Task: pick out, from 14 crystals of space group P-6m2 that contain oxygen, one with a density of 4.864 g/cm³ (within 0.200 g/cm³). The density comes from PBEsol runs in VASP, one crystal per run.

The mean atomic mass is already known for every candidate. It is listed below.

| candidate | mean atomic mass (u) |
|---|---|
| V4P2O | 40.2 |
| Al2CuAgO4 | 36.2 |
| Ru2CO | 57.5 |
| Na2LiSbO4 | 29.8 |
| AlGaIn2O6 | 42.2 |
| In2NiSnO6 | 50.3 |
| LaScIn2O6 | 51.0 |
| In2CO | 64.4 |
| Li2AgSbO4 | 38.4 |
| GeSn2O3 | 59.7 |
| TiGeO4 | 30.7 |
| ScTaGeO | 78.6 |
| ScAlCu2O4 | 32.9 |
| SrIr2PbO6 | 77.5 |

Earlier work on crystals of space group P-6m2 that contain oxygen helps here. In those crystals, the density mostly rises as the mean atomic mass rises. So we pick candidates accordingly.

Our first choice is TiGeO4. The calculation gives 2.259 g/cm³. A higher mean atomic mass should bring the value up. So we try In2NiSnO6, at 50.3 u. The result is 6.770 g/cm³. A straight line through the last two results puts the target at a mean atomic mass of about 42.0 u. Of the candidates left, AlGaIn2O6 comes nearest, at 42.2 u, and it gave 6.230 g/cm³. That is too high. So we pick a crystal with a lower mean atomic mass: ScAlCu2O4, whose mean atomic mass is 32.9 u. It gives 4.842 g/cm³. That matches 4.864 g/cm³. The search ends after four runs.